Screening crystals of four elements for a target volume per atom

Which of 12 crystals of four elements has a volume per atom of 10.3 Å³, within 0.1 Å³? The volume per atom is calculated for one candidate at a time, with CHGNet 0.3.0 in the chgnet package. The table below gives the mean atomic mass of each candidate, which is already known.

\begin{tabular}{lrr}
\hline
candidate & structure & mean atomic mass (u) \\
\hline
NaMgBO3 & C2/c & 17.68 \\
TiMoCN & P3m1 & 42.46 \\
LaTiNO2 & Pmma & 46.56 \\
HfTiGe2O6 & P4/mmm & 46.76 \\
InCuW2O8 & C2/c & 56.17 \\
Ba2SnPbO6 & Fm-3m & 69.66 \\
Ta2NbW2C5 & R-3m & 88.25 \\
Hf2WSiO8 & P2 & 58.07 \\
ZrHfCN & R3m & 73.93 \\
ZnGa4CdO8 & F-43m & 41.76 \\
NaLuCo4O8 & F-43m & 40.12 \\
ScAlGa2O6 & R3 & 30.74 \\
\hline
\end{tabular}

Among crystals of four elements, a higher mean atomic mass mostly goes with a larger volume per atom. This follows from earlier results and guides the search.

We start with LaTiNO2, which gives 12.4 Å³. The result is above the target. The next choice is NaMgBO3, with a lower mean atomic mass of 17.68 u. It gives 10.3 Å³. This crystal meets the target. The search took two runs.